We want the strain along [100] under uniaxial stress at which Ga2InP3 (I-4m2) has a minimum direct gap of 0.798 eV, to within 0.008 eV, and we find it with rev-vdW-DF2 calculations in CP2K 2026.2. Results can be obtained for -3.6, -2.4, -1.2 and 0 % and nothing in between.

To begin with, a run at 0 % gives 0.842 eV. The opening run sat at one end of the range of settings, and its value was too high. With only one direction left to explore, we move to -2.4 %, which produces 0.776 eV. A linear estimate from the last two runs points to about -1.6 %. The nearest setting we can use is -1.2 %, and it gives 0.816 eV. The target of 0.798 eV turns out to lie in a gap between two neighbouring settings, -2.4 % and -1.2 %. Neither result is within the tolerance, so no setting qualifies. The closer one is -1.2 %, with 0.816 eV, and a straight-line estimate between them places the target at about -1.7 %.

For reference, here are all the runs, in the order they were carried out.

```
strain (%)  minimum direct gap (eV)
0                             0.842
-2.4                          0.776
-1.2                          0.816
```